**Strain normal to the plane of AlGaSbAs (P3m1) as a function of biaxial strain in the (0001) plane**

We search for the biaxial strain in the (0001) plane that brings the strain normal to the plane of AlGaSbAs (P3m1) to 0.43 % within 0.09 %, using LDA in VASP 6.6.1. We can run calculations only at -2, -1, +1 and +2 %.

A first calculation at +2 % returns −0.85 %. The current result is too low, and a crystal that is stretched in a plane usually gets thinner across it. The search therefore tries +1 % next and obtains −0.44 %. A straight line through the last two runs reaches the target at about −1.1 %. The nearest available setting is −1 %, which gives 0.45 %. This is close enough to 0.43 % to meet the tolerance, so no further runs follow.